Which of 13 crystals of space group C2/m has a minimum direct gap of 2.266 eV, within 0.100 eV? We calculate the minimum direct gap one candidate at a time with PBEsol in Quantum ESPRESSO.

Earlier calculations already provide the formation energy for every candidate, listed here.

```
candidate   formation energy (eV/atom)
ScAl6GaN8                       -1.292
Mg3Zn2Se5                       -0.901
Zr2TiGeO8                       -2.891
Hf2N2O                          -2.325
Ti2Ag5F13                       -2.132
Li4AgF5                         -2.502
RbCu3S2                         -0.496
Li5NbO5                         -2.337
Y3ScGa2N6                       -1.227
Y2C3N6                          -0.870
Y5ScTa2O14                      -3.431
Sc3GaN4                         -1.594
Ga2O3                           -1.935
```

Among crystals of space group C2/m, a higher formation energy has mostly gone with a smaller minimum direct gap in earlier results, and the search uses this as a guide.

The first candidate is Y5ScTa2O14, and its minimum direct gap comes out as 3.485 eV.

To bring the value down, the next candidate has a higher formation energy. This is Li5NbO5 at -2.337 eV/atom, giving 3.223 eV.

Too high. The next choice is Sc3GaN4, whose formation energy of -1.594 eV/atom is higher, and its result is 1.262 eV.

Linear estimate from the last two results: a formation energy of about -1.974 eV/atom. The nearest remaining candidate, Ga2O3 at -1.935 eV/atom, gives 2.257 eV.

With this, the crystal that was looked for is found.